# Reaching a chosen work function in NiPdSiGe (Pmn2_1) by adjusting thickness of a film with (100) faces

Our aim is to tune the thickness of a film with (100) faces until the work function of NiPdSiGe (Pmn2_1) equals 4.61 eV within 0.01 eV, with every step computed using r2SCAN in VASP 6.6.1. The settings available for the runs are limited to 5, 6.7, 8.3 and 10 Å.

At 10 Å, the initial run gives a value of 4.68 eV. An extreme setting was used for the first run, and the value it produced is too high. This leaves settings on one side only, and the natural next step is 8.3 Å. That run gives 4.67 eV.

The last step went the right way but not far enough, so the next run is at 5 Å, further on. It gives 4.52 eV. With the target enclosed by the runs at 5 Å and 8.3 Å, the next choice is 6.7 Å, between these two settings. There the result is 4.61 eV. The run at 6.7 Å gives 4.61 eV, which meets the target of 4.61 eV. In total, four runs were needed.